**RbBr (rock salt): thickness of a film with (110) faces required for a target minimum direct gap**

At what thickness of a film with (110) faces does the minimum direct gap of RbBr (rock salt) come to 3.782 eV, within 0.003 eV? This is settled by calculations with PBEsol in VASP. Calculations are available only at 4.8, 9.7, 14.5 and 19.4 Å.

The search starts at 14.5 Å, which gives 3.788 eV.
This is too high, and a single run does not show which way to go, so a second run is made at 9.7 Å. It gives 3.827 eV.
The last step went the wrong way, so the next run is at 19.4 Å, on the other side. It gives 3.781 eV.
This is close enough to the target, and three runs suffice.